Which share of Ni replaced by Co gives NiPt4 (I4/m) a net spin moment per atom of 0.484 μB, within 0.020 μB? Each run is a PBEsol calculation in VASP. Only the settings 0, 33.3, 66.7 and 100 % are open for runs.

Initial setting 0 % gives 0.212 μB. The first run used a setting at one end of the available range, and its value came out too low. Only settings on one side remain, so the next run uses 66.7 %. It gives 0.486 μB.

This is within the tolerance, so the search ends. Between the runs, an interpolation puts exactly 0.484 μB at about 66.2 %.